The isotopically pure lattice thermal conductivity at 300 K of crystals of space group R3m and the search for a target value

We want to find which of 11 crystals of space group R3m has an isotopically pure lattice thermal conductivity at 300 K of 25.68 W/(m K), within 0.70 W/(m K). We calculate the isotopically pure lattice thermal conductivity at 300 K for one candidate at a time with PBEsol in the unnamed code. The table below lists the Debye temperature for each candidate, taken from earlier calculations.

| candidate | elastic Debye temperature (K) |
|---|---|
| Cd3Hg2Te5 | 149 |
| In7Sb2As4P | 221 |
| AlIn4As5 | 255 |
| In7Sb6As | 198 |
| Ga7Sb3As4 | 285 |
| Al7Sb3As4 | 328 |
| In7Sb3As4 | 210 |
| Al2GaIn2Sb5 | 231 |
| Al5Sb3P2 | 341 |
| Al7Sb6As | 291 |
| Al5As3P2 | 429 |

To choose the next candidate, I rely on earlier results for crystals of space group R3m: those with a higher Debye temperature mostly have a higher isotopically pure lattice thermal conductivity at 300 K.

Our first calculation treats Al5As3P2 and gives an isotopically pure lattice thermal conductivity at 300 K of 41.98 W/(m K). To bring the result down, we look for a crystal with a lower Debye temperature. Al7Sb6As, at 291 K, gives 25.55 W/(m K). The search stops here, after two runs, because this crystal meets the target closely enough.